We searched among 10 crystals of four elements for one with a density of 8.43 g/cm³, within 0.20 g/cm³, calculating the density with PBE in VASP for one candidate at a time. Each candidate's mean atomic mass was known beforehand and is given in the table below.

| candidate | mean atomic mass (u) |
|---|---|
| Ta2CrRuN4 (P3m1) | 71 |
| Mg2CdAsP (P3m1) | 53 |
| DyBi2BrO4 (P4/mmm) | 91 |
| NaLiFe2O4 (P2/m) | 26 |
| Li3Ta2NbO9 (P-3m1) | 41 |
| CsHf2InO6 (P4/mmm) | 70 |
| Hf12CoAgBi4 (P-62m) | 175 |
| ZrCrMo4N6 (P3m1) | 51 |
| HfPtP2Cl2 (P2/m) | 84 |
| YScAl2N4 (R-3m) | 30 |

Earlier results for crystals of four elements link a higher mean atomic mass to a higher density in most cases, and this tendency served as a guide in choosing among them.

1. The initial calculation, for Mg2CdAsP, gives 4.17 g/cm³.
2. The value falls short of the target, and we therefore selected DyBi2BrO4, whose mean atomic mass of 91 u is higher. Its calculation gives 8.35 g/cm³.

Its value matches the target of 8.43 g/cm³ within the tolerance, so this is the crystal that was sought.